Using PBEsol in VASP, we look for the strain along [001] under uniaxial stress at which Al3InN4 (Cm) reaches a transverse strain of 0.283 %, allowing 0.030 % either way. Runs can only be done at the following settings: -1, -0.5, +0.5 and +1 %.

Our first run is at +1 %, with a result of −0.264 %. Running +0.5 % next gives −0.132 %. The choice of side comes from the fact that a crystal that is stretched in one direction usually shrinks across it, and the value before it was too low. The last two runs, joined by a straight line, point to about −1.07 %. So we take −1 %, the closest available setting, which gives 0.268 %. That lands within the tolerance, so we are done after three runs.

For reference, this is the full list of runs, oldest first:

```
strain (%)	transverse strain (%)
1	-0.264
0.5	-0.132
-1	0.268
```